For Ga2TeSe (P-6m2), I'm looking for the pressure that gives a lattice parameter c of 15.6054 Å ± 0.0400 Å, using LDA in GPAW. Calculations were possible at 0, 1, 2, 3 and 4 GPa, and at no other settings.

Starting at 1 GPa gives 15.6791 Å. Pressure usually shortens the lattice parameters. Given that the value is too high, 3 GPa is the sensible next setting, and it gives 15.3225 Å. With the target bracketed by 1 GPa and 3 GPa, 2 GPa is the next setting to try, and it gives 15.4765 Å. The target of 15.6054 Å lies between the results for 1 GPa and 2 GPa, which are neighbouring settings, but neither result is within the tolerance. The closest is 1 GPa, with 15.6791 Å. A straight line between the two results reaches the target at about 1.4 GPa.